**The surface energy of AlBN2 (Cm) as a function of thickness of a film with (010) faces**

Calculations with PBE in VASP are used to find the thickness of a film with (010) faces at which the surface energy of AlBN2 (Cm) comes to 1.393 J/m², to within 0.020 J/m². Calculations are available only at 4.1, 5.4, 6.8 and 8.2 Å.

At 8.2 Å, the starting point, the calculation gives 1.342 J/m². A value that is too low at the very edge of the range leaves only one direction open. Accordingly, 6.8 Å is tried next, with a result of 1.399 J/m². This lies within the tolerance, and no further runs are required.